**Adjusting strain along [001] under uniaxial stress to reach a set band gap in Al3SbAs2 (I-4m2)**

The aim was to find the strain along [001] under uniaxial stress at which the band gap of Al3SbAs2 (I-4m2) reached 1.049 eV, within 0.004 eV. Calculations with PBE in GPAW 26.7.0 were used to answer this. The set of settings at which runs could be made was restricted to -1.5, -0.75, 0, +0.75 and +1.5 %.

Starting at 0 %, the calculated value was 1.100 eV.

The value was above the target. Since one run gave no direction, a second run followed at +0.75 %, giving 1.076 eV.

From the last two runs, a linear estimate placed the target near +1.59 %. The nearest available setting, +1.5 %, gave 1.048 eV.

With the result within the tolerance around the target of 1.049 eV, the search was complete after three runs.